The task is to find, among 10 point defects in crystals that contain carbon, a crystal whose defect formation energy is 4.901 eV within 0.100 eV. Each candidate is computed in turn with PBEsol in the unnamed plane-wave code.

Before starting, we collect the outward shift of the neighbours of each candidate from earlier calculations in a table.

\begin{tabular}{lrrr}
\hline
candidate & crystal structure & defect & mean outward shift of neighbours (Å) \\
\hline
HfSiC2 & Cm & Hf vacancy (site 1 of 4), cell of 31 atoms & 0.383 \\
In2CS & P3m1 & In vacancy (4-fold site), cell of 35 atoms & 0.400 \\
WMo4C5 & Amm2 & W-on-Mo antisite (site 2 of 2), cell of 30 atoms & -0.003 \\
Nb2CO & Imm2 & Nb vacancy (next to 4 C and 2 O), cell of 35 atoms & 0.112 \\
TiSiC2 & P6\_3mc & Si-on-C antisite (next to 3 Si and 1 Ti), cell of 32 atoms & 0.282 \\
HfTaNbC3 & I4mm & Ta-on-Hf antisite, cell of 30 atoms & -0.032 \\
Ti2SnC & P6\_3/mmc & Sn vacancy, +1.6\% biaxial strain in the (0001) plane, cell of 31 atoms & -0.001 \\
Ta2WMoC4 & Amm2 & C vacancy (next to 2 Mo, 3 Ta and 1 W), cell of 23 atoms & 0.036 \\
Si4GeC & P3m1 & Si vacancy (next to 1 Ge and 3 Si), cell of 23 atoms & -0.421 \\
SiC4 & R-3m & C-on-Si antisite, cell of 70 atoms & -0.195 \\
\hline
\end{tabular}

Here we rely on earlier results for point defects in crystals that contain carbon, in which a larger outward shift of the neighbours mostly goes together with a higher defect formation energy. The first candidate is the C-on-Si antisite in SiC4, whose defect formation energy comes out as 1.699 eV. To bring the value up, the next candidate has a larger outward shift of the neighbours: the Hf vacancy in HfSiC2 (0.383 Å). It returns 4.959 eV. Here we have found the crystal in question, and no further run is needed.